Finding the strain along [1-100] under uniaxial stress that gives HfB2 (P6/mmm) a chosen volume per atom

For HfB2 (P6/mmm), we look for the strain along [1-100] under uniaxial stress that gives a volume per atom of 10.110 Å³, to within 0.009 Å³. Each run is a MACE-MPA-0 calculation in MACE 0.3.16. The choice is restricted to 0, +1, +2 and +3 %, since these are the only settings at which a run can be made.

We begin at 0 % and obtain 9.985 Å³.

So far the value is too low. Physics gives a clear hint here: stretching a crystal usually gives it more volume. Following that hint, we move to +2 % and obtain 10.112 Å³.

The search is finished, since this value is close enough to 10.110 Å³. It took two runs.